For AuPdSn8 (C222), we search for the strain along [010] under uniaxial stress that gives a transverse strain of -1.004 % within 0.100 %. The calculations use LDA in VASP 6.6.1. Calculations are possible at -3, -1.5, +1.5 and +3 % and at no intermediate or further settings.

At -1.5 %, the first run yields 0.489 %.

The current result is too high. It is known that a crystal that is stretched in one direction usually shrinks across it. The search accordingly steps to +3 %, where the value becomes -0.967 %. This is close enough to the target of -1.004 %, which ends the search after two runs.